Screening crystals of four elements by effective hole mass

Calculations in VASP with r2SCAN give the effective hole mass of one candidate at a time. The search covers 8 crystals of four elements. The target is 1.605 mₑ, within 0.080 mₑ. Each crystal structure was first relaxed with PBE, then used in these calculations. Each candidate has a known band gap. These values come from earlier calculations and are listed below.

| candidate | structure | band gap (eV) |
|---|---|---|
| VBi2SbO8 | P-1 | 1.4 |
| GaAgSeS | C2 | 0.9 |
| ScAl3In2N6 | P3m1 | 1.1 |
| TiSnPb2O6 | Pm | 2.4 |
| MgCdSeS | P3m1 | 1.7 |
| BaSr2P2O8 | R-3m | 6.1 |
| GaAgSeS | Pc | 0.8 |
| Na4WMoO8 | F-43m | 4.8 |

The choice is guided by earlier results. In crystals of four elements, a larger band gap mostly comes with a larger effective hole mass. The search begins with ScAl3In2N6. It gives 0.556 mₑ. Below target, so the search turns to a larger band gap. TiSnPb2O6 has 2.4 eV and gives 0.640 mₑ. Too low. We move to a larger band gap and pick Na4WMoO8 (4.8 eV). The result is 4.956 mₑ. After three runs, no match has turned up. The guiding rule, together with these results, places the wanted band gap between 2.4 eV and 4.8 eV. No candidate left to try lies inside that window. Of all the crystals computed, TiSnPb2O6 came nearest, with 0.640 mₑ.